**A target Debye temperature: choosing among crystals that contain oxygen**

To find which of 14 crystals that contain oxygen has a Debye temperature of 561.8 K, within 20.0 K, we run PBEsol calculations in CP2K on one candidate at a time.

The table below lists the volume per atom of every candidate, taken from earlier calculations.

\begin{tabular}{lrr}
\hline
candidate & structure & volume per atom (Å³) \\
\hline
Ca4S3O & Pm-3m & 20.9 \\
TaPbNO2 & P4/mmm & 13.3 \\
Y2O3 & P-3m1 & 13.3 \\
BaSr2CaSb2O & I4mm & 31.1 \\
SrHfO3 & cubic perovskite & 13.7 \\
ZnO & rock salt & 9.8 \\
K2SrC2O6 & R-3m & 15.1 \\
Si2GeSnO8 & Immm & 9.5 \\
SrTiO3 & cubic perovskite & 11.9 \\
CaTaNO2 & P4/mmm & 12.6 \\
Si2GeSnO8 & Pmmm & 9.6 \\
SiO2 & P4\_12\_12 & 14.1 \\
ZrNbPb2O6 & Fm-3m & 14.0 \\
BaIrO3 & cubic perovskite & 13.0 \\
\hline
\end{tabular}

For crystals that contain oxygen, earlier results suggest that the Debye temperature is mostly lower when the volume per atom is larger. We let this guide the search. First comes Ca4S3O: 497.2 K. Since the value is too low, the next candidate has a smaller volume per atom: K2SrC2O6 with 15.1 Å³, giving 357.1 K. The result for K2SrC2O6 moved away from the target, against the rule of thumb, so volume per atom is not all that counts. We continue the search. Since the value is too low, the next candidate has a smaller volume per atom: Si2GeSnO8 (Immm) with 9.5 Å³, giving 757.8 K. Fitting a straight line to the last two points suggests a volume per atom of about 12.2 Å³. The candidate closest to that is SrTiO3 (11.9 Å³): 695.5 K. This lies above the target. A crystal with a larger volume per atom comes next, namely SiO2 (14.1 Å³), and the result is 569.1 K. That is close enough to the target of 561.8 K, so this crystal is the answer.